This section determines the share of As replaced by P at which GaAs (zinc blende) has a longitudinal speed of sound of 4.630 km/s, within 0.060 km/s, using MACE-MPA-0 in MACE 0.3.16. Only the following settings are available for the runs: 0, 25, 50, 75 and 100 %.

The search begins at 50 %, which gives 5.357 km/s. Too high so far. A single run cannot show the direction, so the next run is at 0 %, which gives 4.629 km/s. That is close enough to 4.630 km/s, so the search stops after two runs.